Matching a required minimum direct gap of Ba2HfTiO6 (P4mm) through the pressure

For Ba2HfTiO6 (P4mm), the pressure was varied to bring the minimum direct gap to 3.088 eV, within 0.010 eV. Each run was an rSCAN calculation in Quantum ESPRESSO 7.5. Before these calculations, all structures had been relaxed with r2SCAN. For this question, the available settings were 0, 5, 10 and 20 GPa, and each run used one of these values.

A first run was made at 0 GPa. It gave 2.970 eV. Since the first run had been at the end of the available settings and its value was too low, the remaining candidates all lay on one side. Running 10 GPa next gave 3.089 eV. As this was close enough to 3.088 eV, the search was finished.